Adjusting biaxial strain in the (0001) plane to reach a set minimum direct gap in GaAlN2 (P3m1)

For GaAlN2 (P3m1), the biaxial strain in the (0001) plane was sought at which the minimum direct gap equalled 2.665 eV to within 0.004 eV. The runs used PBE in VASP. Calculations could be carried out only at -0.5, 0, +0.5 and +1 %.

The first run, at 0 %, gave 2.696 eV. As the value exceeded the target and one run could not show the direction, a second run was made at -0.5 %. It returned 2.722 eV. Following a straight line through the last two points, the target was expected at about +0.60 %. The next run, at +0.5 %, gave 2.666 eV. This was within the tolerance of the target, and the search ended after three runs.